## Finding the pressure that gives HfNb3Si4 (Pmmm) a chosen mean nearest-neighbour distance

The question is at which pressure the mean nearest-neighbour distance of HfNb3Si4 (Pmmm) reaches 2.5635 Å. A tolerance of 0.0030 Å is allowed. Calculations with PET-MAD-S 1.6 in UPET 0.3.1 answer it. The search is limited to the settings 0, 4, 8, 12 and 16 GPa.

A run at 16 GPa comes first. It returns 2.5525 Å. The value so far is too low. We know that pressure usually brings the atoms closer together. The next setting is therefore 8 GPa. It gives 2.5749 Å. The linear estimate from the last two runs is about 12.1 GPa. We run the nearest setting, 12 GPa. The result is 2.5624 Å. The target of 2.5635 Å is met within the tolerance. The search stops here.